Here's the question. At what biaxial strain in the (001) plane does the volume per atom of GaAgTeSe (Cc) reach 26.55 Å³, within 0.04 Å³? We answer it with PBEsol calculations in VASP. The choices are -2.4, -1.2, 0, +1.2 and +2.4 %. Those are the only settings we can run.

First run: 0 %. Result: 26.95 Å³.

The last value was too high. We know stretching a crystal usually gives it more volume. That tells us the side to search. -2.4 % is next, and it gives 26.53 Å³.

Close enough to 26.55 Å³. We can stop.

If we interpolate between the runs, we'd hit exactly 26.55 Å³ at about -2.29 %.